### Adjusting the pressure to reach a target lattice parameter a in Ge2As2Te5 (P-3m1)

The question was at which pressure the lattice parameter a of Ge2As2Te5 (P-3m1) comes to 4.1312 Å, within 0.0020 Å. I answered it by calculations with rev-vdW-DF2 in Quantum ESPRESSO 7.5. Runs are possible only at the following settings: 0, 0.5, 1 and 2 GPa.

The starting point was 0 GPa, where the result was 4.1540 Å.

It is known that pressure usually shortens the lattice parameters. As the value was too high, the next run used 1 GPa, and the result was 4.1324 Å. As this is within the tolerance, no further runs were needed. The search took two runs in total.